Finding the biaxial strain in the (010) plane that gives ReWMo2Se8 (Pmm2) a desired volume per atom

Suppose we need the volume per atom of ReWMo2Se8 (Pmm2) to be 19.621 Å³, within 0.060 Å³. Calculations with PBE+D3(BJ) in GPAW 26.7.0 tell us which biaxial strain in the (010) plane achieves this. Calculations are available only at the following settings: -2, -1, 0, +1 and +2 %.

The first run, at -1 %, gives 19.292 Å³.

The value so far is too low. Since stretching a crystal usually gives it more volume, the next setting to try is 0 %, which gives 19.588 Å³. Since this agrees with 19.621 Å³ within the tolerance, the search is complete after two runs.